Finding the biaxial strain in the (110) plane at which Re2MoO9 (P4/mmm) reaches the wanted density

Using LDA in VASP, I looked for the biaxial strain in the (110) plane that brings the density of Re2MoO9 (P4/mmm) to 6.084 g/cm³, to within 0.020 g/cm³. I should say that runs are possible at 0, +1.5, +3 and +4.5 % and at nothing in between.

Starting at +1.5 %, the result was 6.287 g/cm³. The value so far is too high. Since stretching a crystal usually lowers its density, the next setting belongs on the side that corrects this, so I tried +3 %, which gives 6.178 g/cm³.

Going by a straight line through the last two points, the target should be reached near +4.3 %. The nearest available setting, +4.5 %, gave 6.073 g/cm³. That meets the target within the tolerance, so there was no need to go further. In all, the search used three runs.